Selection of a crystal by substitution energy from chlorine-doped crystals

Calculations with PET-OMat-S+D3(BJ) in UPET 0.3.1 are made for one candidate at a time, to find which of 11 chlorine-doped crystals has a substitution energy of 0.30 eV within 0.06 eV. The candidates are listed below together with their distance to the site's neighbours, taken from earlier calculations.

| candidate | crystal structure | defect | mean distance to neighbours (Å) |
|---|---|---|---|
| Ga2TeSe | P-6m2 | Cl-doped, cell of 32 atoms | 2.5766 |
| MoS2 | P6_3/mmc | Cl-doped, +1.5% biaxial strain in the (0001) plane, cell of 24 atoms | 2.4829 |
| K3SbSe4 | R3c | Cl-doped, cell of 32 atoms | 3.1602 |
| W4SeS7 | P3m1 | Cl-doped, cell of 36 atoms | 2.5076 |
| MgCd2S3 | P3m1 | Cl-doped, cell of 24 atoms | 2.7163 |
| ZrTiSeS3 | P3m1 | Cl-doped, cell of 24 atoms | 2.5712 |
| WSeS | P3m1 | Cl-doped, cell of 36 atoms | 2.4975 |
| SnSeS | P3m1 | Cl-doped, −1.2% biaxial strain in the (0001) plane, cell of 27 atoms | 2.7595 |
| TiSn2Se5S | P3m1 | Cl-doped, cell of 36 atoms | 2.7589 |
| GaIn3Se4 | P3m1 | Cl-doped, cell of 32 atoms | 2.7157 |
| CdSe | zinc blende | Cl-doped, cell of 32 atoms | 2.8125 |

Earlier results for chlorine-doped crystals indicate that a larger distance to the site's neighbours mostly comes with a lower substitution energy, and the candidates are chosen with this in mind.

As the first candidate, Cl-doped TiSn2Se5S is calculated, and its substitution energy comes out as −0.96 eV.

This is too low, so a crystal with a smaller distance to the site's neighbours is taken next: Cl-doped WSeS, with 2.4975 Å. It gives 0.30 eV.

The target value of 0.30 eV is reached with this crystal, after two runs in total.